## The biaxial strain in the (001) plane that gives Sc3AlN4 (P2_1/m) a chosen volume per atom

The task is to find a biaxial strain in the (001) plane for Sc3AlN4 (P2_1/m). At that biaxial strain in the (001) plane, the volume per atom should be 10.123 Å³, within 0.030 Å³. Calculations with PET-MAD-S 1.6 in UPET answer this. The settings at which a calculation may be performed are restricted to -3.6, -2.4, -1.2 and 0 %.

A first calculation at −1.2 % gives 10.326 Å³. So far the result was too high. It is known that stretching a crystal usually gives it more volume. That pointed to −3.6 % as the next setting. The run gave 9.921 Å³. The last two runs give a straight line. That line hits the target at roughly −2.4 %. So the next run is at −2.4 %. It yields 10.122 Å³. The value is close enough to the target. No further runs are needed.

The next table gathers the runs. Each row is one run, in the order it was made.

| strain (%) | volume per atom (Å³) |
|---|---|
| −1.2 | 10.326 |
| −3.6 | 9.921 |
| −2.4 | 10.122 |